To find a crystal among 14 point defects in crystals that contain tin whose substitution energy is 1.0 eV, within 0.2 eV, we run PBEsol calculations in VASP for one candidate at a time. Earlier calculations provide the change in volume per atom of each candidate, and we list these values here.

| candidate | crystal structure | defect | change in volume (%) |
|---|---|---|---|
| HfSn3O8 | P2/m | Bi-doped, cell of 24 atoms | 3.06 |
| Si2SnO6 | C2 | In-doped, cell of 36 atoms | 1.27 |
| Fe2SnPbO6 | R3 | Al-doped, cell of 40 atoms | -3.08 |
| TiPtSn | half-Heusler | V-doped, cell of 24 atoms | -0.27 |
| Mg2SiSnN4 | C2 | Al-doped, cell of 32 atoms | 1.37 |
| SnPbTe2 | P4/mmm | Bi-doped, cell of 32 atoms | -0.31 |
| Zr10Sn7 | P-31m | As-doped, cell of 34 atoms | -1.24 |
| CaCu2SnSe4 | I-4 | Zn-doped, cell of 32 atoms | 1.42 |
| Si5GeSn2 | R3m | P-doped, cell of 32 atoms | -0.35 |
| Si3SnO8 | Pmmm | Al-doped, cell of 36 atoms | 1.13 |
| Ge7Sn | P3m1 | Al-doped, cell of 32 atoms | -1.68 |
| SiSn | R3m | Bi-doped, cell of 32 atoms | 0.74 |
| Zr6AlSn | Pm-3 | Ge-doped, cell of 32 atoms | -0.46 |
| Si3Sn3N8 | P-6 | C-doped, cell of 28 atoms | 1.64 |

Earlier results for point defects in crystals that contain tin show that those with a larger change in volume per atom mostly have a higher substitution energy. This guides the choice of the next candidate.

The search opens with Ge-doped Zr6AlSn, whose substitution energy is -0.6 eV. The value lies below the target, so the next candidate should have a larger change in volume per atom. We choose Bi-doped SiSn (0.74 %) and obtain 0.6 eV. A linear estimate from the last two results suggests a change in volume per atom near 1.14 %. The closest remaining candidate is Al-doped Si3SnO8, at 1.13 %, which yields 1.0 eV. This is the crystal we wanted, and the search ended after three runs.